### Finding the biaxial strain in the (001) plane at which Sc2GeTe2Se2 (I-4m2) reaches a target density

To find the biaxial strain in the (001) plane at which the density of Sc2GeTe2Se2 (I-4m2) is 5.047 g/cm³, within 0.010 g/cm³, I ran a series of calculations with PBE in GPAW. I should add that I can only run the calculations at -1.6, -0.8, 0, +0.8 and +1.6 % and at nothing in between.

The first run, at −1.6 %, gave 5.265 g/cm³.

Since the value was too high and stretching a crystal usually lowers its density, the sensible next step was 0 %. It gave 5.117 g/cm³.

On a straight line through the previous two points the target falls at about +0.76 %. Taking the nearest setting, +0.8 %, gave 5.045 g/cm³.

Since this lies within the tolerance, the search was complete after three runs.

For reference, the table below lists every run from above in the order it was done.

| strain (%) | density (g/cm³) |
|---|---|
| −1.6 | 5.265 |
| 0 | 5.117 |
| 0.8 | 5.045 |